# InGaZnO4 (R3m): reaching a target minimum direct gap by varying the strain along [0001] under uniaxial stress

The minimum direct gap of InGaZnO4 (R3m) depends on the strain along [0001] under uniaxial stress. We look for the strain along [0001] under uniaxial stress that gives 1.463 eV, within 0.007 eV. For this we run LDA calculations in VASP. The runs are limited to -4.5, -3, -1.5 and 0 %.

The first setting tried is 0 %. It yields 1.319 eV. The first run sits at one end of the available settings. Its value is too low. Settings on one side remain to be tried. Next comes −1.5 %, with a result of 1.370 eV. Draw a straight line through the last two results. It meets the target near −4.2 %. The closest setting we can use is −4.5 %, which gives 1.460 eV. The value lies within the tolerance. We stop after three runs.

The next table collects the runs described so far. They are listed in the order they were made.

```
strain (%),minimum direct gap (eV)
0,1.319
-1.5,1.370
-4.5,1.460
```